For 14 crystals that contain platinum, the formation energy is calculated with PBEsol in VASP, candidate by candidate, until one reaches -0.71 eV/atom within 0.03 eV/atom.

Earlier calculations give the volume per atom of each candidate, listed below.

| candidate | structure | volume per atom (Å³) |
|---|---|---|
| NiPt4WMoSi5 | Pm | 14.454 |
| Ni2Pt3 | P-3m1 | 14.218 |
| Ni3Pt | Cu3Au type | 11.663 |
| BaPtGe | P-6m2 | 25.651 |
| Pt3Si2 | Cmcm | 14.831 |
| MnFe2Ni5Pt2 | P4mm | 11.864 |
| Fe2CoNi4Pt | Pmmm | 11.255 |
| PtB | Cmcm | 10.624 |
| NiPt2Si6 | Immm | 14.975 |
| Co2Ni3Pt3 | P4mm | 12.325 |
| Ni3Pt3Si2Ge | Pm | 12.995 |
| Fe2NiPt | P2/m | 12.202 |
| MnFeCoPt | Pmm2 | 11.982 |
| Al2CuPt | P3m1 | 14.465 |

In crystals that contain platinum, the formation energy is mostly lower when the volume per atom is larger, as earlier results show. The search uses this trend to pick candidates.

The first candidate is Ni3Pt3Si2Ge, with a formation energy of -0.57 eV/atom.

Since the value is above the target, a crystal with a larger volume per atom is chosen next. This is Pt3Si2, at 14.831 Å³, and it gives -0.70 eV/atom.

The value meets the target -0.71 eV/atom within the tolerance, so this crystal is the result of the search.